We are looking among 9 films with (10-10) faces for one with a surface energy of 0.6 J/m², give or take 0.1 J/m². Each candidate is calculated separately with PET-OMat-S+D3(BJ) in UPET. For each candidate, the mean nearest-neighbour distance is already known from earlier calculations, as listed here.

<table>
<tr><th>candidate</th><th>crystal structure</th><th>film</th><th>mean nearest-neighbour distance (Å)</th></tr>
<tr><td>LiMgP(10-10)</td><td>P-62m</td><td>11.3 Å</td><td>2.4906</td></tr>
<tr><td>CdSe(10-10)</td><td>wurtzite</td><td>11.2 Å</td><td>2.6129</td></tr>
<tr><td>ScAlN2(10-10)</td><td>R-3m</td><td>3.5 Å</td><td>1.9521</td></tr>
<tr><td>Mg3Se2S(10-10)</td><td>P-3m1</td><td>6.6 Å</td><td>2.4447</td></tr>
<tr><td>ZnO(10-10)</td><td>wurtzite</td><td>11.2 Å</td><td>1.9370</td></tr>
<tr><td>Ga3As2P(10-10)</td><td>P6_3mc</td><td>6.8 Å</td><td>2.3798</td></tr>
<tr><td>NaLaTe2(10-10)</td><td>R-3m</td><td>5.3 Å</td><td>3.0301</td></tr>
<tr><td>ZnTe(10-10)</td><td>P6_3mc</td><td>3.7 Å</td><td>2.5895</td></tr>
<tr><td>BaNaBi(10-10)</td><td>P-62m</td><td>22.3 Å</td><td>3.3649</td></tr>
</table>

We can use what is known for films with (10-10) faces. In earlier results, those with a larger mean nearest-neighbour distance mostly had a lower surface energy, so that is how we pick. Starting with ScAlN2(10-10), we get 2.6 J/m². Too high, which points to a larger mean nearest-neighbour distance. BaNaBi(10-10), at 3.3649 Å, gives 0.6 J/m². So this crystal is the one we were looking for.